Calculations with r2SCAN0 in VASP 6.6.1 are used to locate the biaxial strain in the (001) plane at which the density of SrSiO3 (cubic perovskite) equals 5.679 g/cm³ to within 0.004 g/cm³. Runs are available only at -1.5, -1, -0.5 and 0 %.

The search starts at −1 %, where the value is 5.708 g/cm³. The current value is too high, and stretching a crystal usually lowers its density. This points to −0.5 % as the next setting. It gives 5.677 g/cm³. This meets the target of 5.679 g/cm³ within the allowed deviation. No further runs are needed. Interpolation gives about −0.532 % as the setting for exactly 5.679 g/cm³.